### Crystals that contain copper screened for effective hole mass

The task is to identify which of 11 crystals that contain copper has an effective hole mass within 0.100 mₑ of 3.720 mₑ, calculating the effective hole mass with r2SCAN in VASP for one candidate at a time.

Values of band gap from earlier calculations are available for all candidates and are shown in the following table.

```
candidate	band gap (eV)
TlCu7O4 (C2/m)	0.817
MnCuO2 (P-1)	0.876
Cu3AgSb4S8 (Pm)	0.917
CuSiAsS (R3m)	0.403
Cu7AgO4 (C2/m)	0.685
BaCaCu4O4 (I-4m2)	1.894
Ga6Cu2As3PTe4 (Fmm2)	0.431
LaYCu2Te2O2 (P4mm)	1.504
Cs3CuS (P6_3/mmc)	1.946
Al4Cu4Se7S (Imm2)	1.254
MgCuP (P4/nmm)	0.423
```

Earlier results show a trend for crystals that contain copper. Those whose band gap is larger mostly have a larger effective hole mass, and this guides the selection.

The search begins with Cu3AgSb4S8, which gives 1.724 mₑ.

The result falls short of the target. Moving to a larger band gap, we take BaCaCu4O4 (1.894 eV), which gives 3.693 mₑ.

With this result the crystal in question is found, after two runs.